Screening crystals of space group P-6m2 for a given elastic constant C13

The aim is to find, among 13 crystals of space group P-6m2, one with an elastic constant C13 of 249 GPa, within 6 GPa. Candidates are calculated one after the other with PET-OMat-S in UPET. Earlier calculations give the mean nearest-neighbour distance of each candidate:

```
candidate,mean nearest-neighbour distance (Å)
Ti2MoSiC2,2.2109
NiIrRu2,2.5993
NiAg3,2.7346
Pd2Pt2SiGe,2.5745
PdIr4Si,2.5535
Ba2AgAuP2,2.8773
TiCo6Si3Ge3,2.3797
Sc2TaNbN4,2.2165
Ti6GaSb,2.8848
TaMo5N6,2.1890
Fe11Ni,2.4075
SrLiAs,2.8135
Fe12SnPbBi2,2.5543
```

The choice of the next candidate follows a trend from earlier results for crystals of space group P-6m2: where the mean nearest-neighbour distance is larger, the elastic constant C13 is mostly lower.

The search starts with Pd2Pt2SiGe, which gives 146 GPa.

Too low. A crystal with a smaller mean nearest-neighbour distance is chosen, Ti2MoSiC2 (2.2109 Å), and gives 148 GPa.

This is too low, so the next candidate has a smaller mean nearest-neighbour distance: TaMo5N6, with 2.1890 Å. It gives 252 GPa.

With this result inside the tolerance, the crystal is identified and the search is complete after three runs.